Which of 13 crystals that contain phosphorus has a band gap of 1.06 eV, within 0.07 eV? To find out, the band gap is calculated with mTASK in VASP, one candidate at a time. Before these calculations, the crystal structures were relaxed with r2SCAN.

The following table lists the known mean atomic mass of each candidate.

| candidate | structure | mean atomic mass (u) |
|---|---|---|
| Al4InP4N | R3m | 36.1 |
| CdSnP2 | I-42d | 73.3 |
| In6SbAs4P | P3m1 | 95.1 |
| Al3SbAsP | P3m1 | 51.4 |
| Ga3SbAsP | P3m1 | 72.8 |
| Al2GaAsP2 | I-4m2 | 43.4 |
| In4As3P | P-43m | 89.4 |
| Sc2In2P3F3 | C2 | 46.9 |
| In6SbAsP4 | C222 | 84.1 |
| Ga6SbAs4P | P3m1 | 72.6 |
| Ga3Sb2P | Imm2 | 80.6 |
| Ga7As6P | R3m | 69.2 |
| Zr3P4 | I-43d | 56.8 |

The search is guided by earlier results for crystals that contain phosphorus, in which a higher mean atomic mass usually came with a smaller band gap.

Calculated first, CdSnP2 yields a band gap of 1.53 eV. The value is above the target, so the next choice is In6SbAsP4, with a higher mean atomic mass of 84.1 u, and it gives 1.10 eV. This is the crystal the search was looking for, found after two runs.